One at a time, 9 crystals that contain calcium are calculated with LDA in CP2K until one gives a mean nearest-neighbour distance of 2.8274 Å within 0.0400 Å.

Known values of mean atomic mass for all candidates are given in the following table.

| candidate | structure | mean atomic mass (u) |
|---|---|---|
| CaH2O2 | P-3m1 | 15 |
| Ca4GaSb | R-3m | 59 |
| Rb2Ca2BrCl5 | Cmmm | 51 |
| Ca2Ti2O5 | P4/mmm | 28 |
| CaF2 | rutile | 26 |
| Ca3MgO4 | P4/mmm | 26 |
| CaZn2BiAs | P3m1 | 91 |
| CaAs2O6 | P-31m | 32 |
| CaSiAs2 | I-42d | 55 |

Among crystals that contain calcium, a higher mean atomic mass has mostly gone with a larger mean nearest-neighbour distance in earlier results. The choice of candidates follows this trend. For Ca2Ti2O5, the first candidate, the calculated mean nearest-neighbour distance is 2.0606 Å. Since the value is too low, Ca4GaSb is tried next, having a higher mean atomic mass of 59 u. It yields 3.0375 Å. Following a straight line through the last two results points to a mean atomic mass of roughly 52 u. The nearest candidate, Rb2Ca2BrCl5 with 51 u, gives 2.8061 Å. With this, the crystal sought is found after three runs.